Exercise: tuning the maximum zone-centre phonon frequency without LO shift of ZrMoSe4 (P-6m2) through the biaxial strain in the (0001) plane

The task is to find the biaxial strain in the (0001) plane that brings the maximum zone-centre phonon frequency without LO shift of ZrMoSe4 (P-6m2) to 323.0 cm⁻¹, within 2.0 cm⁻¹. Each run is a calculation with rev-vdW-DF2 in VASP. The calculations are limited to the settings -2, -1, 0, +1 and +2 %.

Start with a run at −2 %. This gives 326.9 cm⁻¹. The first setting lies at the end of the range. Its value is too high. So the search continues on the one side that is left, with −1 %. This gives 322.6 cm⁻¹. This lies within the tolerance, so we are done.